The task: find one of 12 crystals of space group Cmmm that contain rhenium whose maximum zone-centre phonon frequency without LO shift is 257.7 cm⁻¹, within 20.0 cm⁻¹. We calculate candidates one by one with PET-OMat-S in UPET. We already know the mean nearest-neighbour distance of every candidate from earlier calculations. Here they are.

| candidate | mean nearest-neighbour distance (Å) |
|---|---|
| Re2MoO9 | 1.894 |
| Re3MoO12 | 1.890 |
| TaRe | 2.748 |
| VRe3 | 2.615 |
| ReW2S6O3 | 2.136 |
| YIr2ReSi2 | 2.570 |
| YOs2ReSi2 | 2.580 |
| NbRe | 2.768 |
| YRh2ReSi2 | 2.554 |
| TiRe | 2.656 |
| AlRe2B2 | 2.129 |
| YFe2ReSi2 | 2.498 |

Among crystals of space group Cmmm that contain rhenium, a larger mean nearest-neighbour distance mostly goes with a lower maximum zone-centre phonon frequency without LO shift, as earlier results show. This guides our next pick.

1. The first candidate is ReW2S6O3. Its maximum zone-centre phonon frequency without LO shift comes out as 629.0 cm⁻¹.
2. Above the target. Next comes TiRe, with a larger mean nearest-neighbour distance of 2.656 Å. It gives 253.9 cm⁻¹.

That matches the target of 257.7 cm⁻¹, and we stop here after two runs.